Which of 12 crystals of four elements has a mean nearest-neighbour distance of 2.1617 Å, within 0.0300 Å? The mean nearest-neighbour distance is calculated with AM05 in VASP 6.6.1, one candidate at a time. Before the search begins, the mean atomic mass is already available for every candidate, as shown below.

| candidate | structure | mean atomic mass (u) |
|---|---|---|
| YV2AlO8 | I-4 | 28.8 |
| CoNiSiGe | Pmm2 | 54.6 |
| Pb3TeSeS | P3m1 | 143.4 |
| MnFe2NiPt2 | P4/mmm | 102.6 |
| ScAl2GaN4 | P4/mmm | 28.1 |
| TiNbCN | R3m | 41.7 |
| VCrB7C | Pm | 19.1 |
| Rb2NaBiF6 | P4/mmm | 51.7 |
| GeSnPbC | P3m1 | 102.6 |
| Zn3CdTe2S2 | Cmm2 | 78.5 |
| NaNb2HO6 | R3 | 30.6 |
| Hf4PdPt3Ge4 | P-43m | 141.3 |

For crystals of four elements, previous results suggest a simple guide: where the mean atomic mass is higher, the mean nearest-neighbour distance is mostly larger as well. The candidates are picked with this in mind.

The first candidate is NaNb2HO6, with a mean nearest-neighbour distance of 1.7724 Å. That is too low, so the next candidate has a higher mean atomic mass: Zn3CdTe2S2, with 78.5 u. It gives 2.4617 Å. Joining the last two results by a straight line, the target falls at a mean atomic mass of roughly 57.7 u. Among those left, CoNiSiGe with 54.6 u is nearest, and its result is 2.3516 Å. That is too high, so the next candidate has a lower mean atomic mass: TiNbCN, with 41.7 u. It gives 2.1474 Å. The search ends with this crystal, after four runs.